### Finding the pressure that gives TaB2 (P6/mmm) a chosen minimum optical phonon frequency

The aim is to find the pressure at which the minimum optical phonon frequency of TaB2 (P6/mmm) reaches 402.6 cm⁻¹, within 1.0 cm⁻¹. Calculations with PBE in GPAW 26.7.0 are used to answer this. The choice is limited to 0, 3, 6 and 9 GPa, because runs were possible only at these settings.

Starting at 0 GPa gives a value of 395.0 cm⁻¹. With the first run at the limit of the range and its value too low, only the settings on the far side were left to try. 6 GPa came next and gave 410.3 cm⁻¹. A straight line through the last two runs reaches the target at about 3.0 GPa. The nearest available setting is 3 GPa, which gives 402.8 cm⁻¹. The run at 3 GPa gives 402.8 cm⁻¹, which meets the target of 402.6 cm⁻¹. In total, three runs were needed.